Here the aim is to adjust the strain along [1-100] under uniaxial stress until the minimum direct gap of BN (P6_3/mmc) comes within 0.006 eV of 4.159 eV. Each run is a calculation with r2SCAN+rVV10 in VASP. Before these calculations were made, the structures were relaxed with rev-vdW-DF2. In the present case, a calculation can be run at -1, 0, +1 and +2 % only.

Our starting point is 0 %, which gives 4.127 eV. We are below the target, and from one result we cannot yet tell the direction. We therefore calculate at +2 % as well, with the result 4.046 eV. A linear estimate from the last two runs places the target near −0.8 %. The closest setting we can use is −1 %, and there the result is 4.161 eV. This completes the search: −1 % gives 4.161 eV, which meets the target. It took three runs in all.